Matching a given minimum direct gap among crystals of two elements

The minimum direct gap of 8 crystals of two elements is calculated one candidate at a time, with r2SCAN+rVV10 in VASP, until one comes within 0.20 eV of 1.25 eV. Before these calculations, the structures had been relaxed with rev-vdW-DF2. The following table gives the known mean atomic mass of every candidate.

| candidate | structure | mean atomic mass (u) |
|---|---|---|
| SnS | Cmcm | 75 |
| CdSe | Cmcm | 96 |
| PbO | Pmn2_1 | 112 |
| BN | R3m | 12 |
| GeTe | R3m | 100 |
| GeTe | rock salt | 100 |
| Sb2O3 | Cmcm | 58 |
| MgCl2 | R-3m | 32 |

For crystals of two elements, a higher mean atomic mass has in earlier results usually been accompanied by a smaller minimum direct gap. The next candidate was selected accordingly.

GeTe (rock salt) is calculated first and gives 0.20 eV. The result lies below the target, so CdSe, whose mean atomic mass is lower at 96 u, is calculated next. It yields 0.83 eV. Since the result is too low, SnS is chosen next for its lower mean atomic mass of 75 u. Its calculated value is 0.91 eV. To raise the result, a candidate with a lower mean atomic mass is selected: Sb2O3 (58 u), giving 1.75 eV. The search ended without a result. On the evidence of the computed values and the rule that guided the selection, the sought crystal would have a mean atomic mass between 58 u and 75 u, but none of the remaining untried candidates falls within that range. The closest value obtained was that of SnS, at 0.91 eV.